We want the mean nearest-neighbour distance of PdTe2 (CdI2 type) at 2.6982 Å, within 0.0030 Å, and need the pressure that gets us there. Method: PET-MAD-S 1.6, program: UPET. The available settings are limited to 0, 2, 4, 6 and 8 GPa, and the answer must be sought among these.

The first run, at 6 GPa, gives 2.6866 Å. The value so far is too low. Since pressure usually brings the atoms closer together, the next run uses 2 GPa, which gives 2.7121 Å. Going by a linear estimate, about 4.2 GPa. The nearest setting is 4 GPa, giving 2.6992 Å. Close enough to 2.6982 Å, so we're done.